A series of PBEsol calculations in the unnamed code was undertaken to establish the biaxial strain in the (0001) plane at which the c-axis Drude plasma energy of Y2C (R-3m) lies within 0.020 eV of 1.982 eV. The runs are restricted to -3, -2, -1 and 0 %, and no other settings are available.

The initial run was made at 0 % and produced 1.761 eV. The starting setting was the most extreme one available. Its value fell short of the target. Settings on the far side do not exist, so the search moved the other way. With -1 %, the value is 1.861 eV. On a straight-line estimate through the last two results, the target lies at about -2.2 %. The next run was therefore made at -2 %, the nearest possible setting, and gave 1.982 eV. The search is therefore complete, having required three runs in total.